I have 12 crystals that contain rhodium to choose from and want one with a degree of spin polarisation near the Fermi level of 26.79 %, within 2.00 %. The degree of spin polarisation near the Fermi level is calculated with LDA in VASP 6.6.1, candidate by candidate. For each candidate, the volume per atom is known from earlier calculations and is given here.

| candidate | structure | volume per atom (Å³) |
|---|---|---|
| FeCoRhSi | F-43m | 11.4 |
| CoCuRhIr | P3m1 | 12.4 |
| Fe2Ni2Pd3Rh | Pmmm | 12.4 |
| MnRh | P4/mmm | 11.8 |
| Fe3Rh | R-3m | 11.6 |
| CoRh | CsCl type | 11.9 |
| CoRh | Cmmm | 12.2 |
| FeRh | Cmmm | 12.4 |
| MnRh | CsCl type | 12.9 |
| Co3Rh | P2_1/m | 10.9 |
| Fe3RhN | Pm-3m | 10.1 |
| CoRh | Pmmn | 11.8 |

Earlier results on crystals that contain rhodium link a larger volume per atom to a higher degree of spin polarisation near the Fermi level in most cases, and I rely on that when picking candidates. For MnRh (P4/mmm), the first crystal I calculate, the result is 15.88 %. The result lies below the target. Next I take CoRh (Cmmm), with a larger volume per atom of 12.2 Å³, and obtain 45.99 %. A straight line through the last two results puts the target at a volume per atom of about 11.9 Å³. Of the crystals left, CoRh (CsCl type) comes nearest, with 11.9 Å³, and it gives 26.70 %. CoRh (CsCl type) meets the target with 26.70 %, after three runs.